The band gap of 10 crystals of space group R3 is calculated one by one with vdW-DF-cx in VASP 6.6.1 until one comes within 0.07 eV of 3.47 eV. All structures used here had first been relaxed with PBE.

The candidates are listed below together with their known mean atomic masses.

| candidate | mean atomic mass (u) |
|---|---|
| AlGaIn2O6 | 42.2 |
| Mg2GeSnO6 | 33.6 |
| Sc2AlGaO6 | 28.3 |
| Na2TaNbO6 | 41.6 |
| Li2TaNbO6 | 38.4 |
| MgTi2ZnO6 | 28.1 |
| Mg2TiGeO6 | 26.5 |
| NaLiTaNbO6 | 40.0 |
| Mg2HfGeO6 | 39.6 |
| Mg2SiGeO6 | 24.5 |

Since earlier results for crystals of space group R3 show that those with a higher mean atomic mass mostly have a smaller band gap, the mean atomic mass of each candidate offered a guide to where its band gap would lie.

Starting with Na2TaNbO6, the calculation gives 2.64 eV. The result is too low. Turning to a lower mean atomic mass, the next candidate is Li2TaNbO6 (38.4 u), which gives 3.46 eV. With this, the search has found the crystal it was looking for after two runs.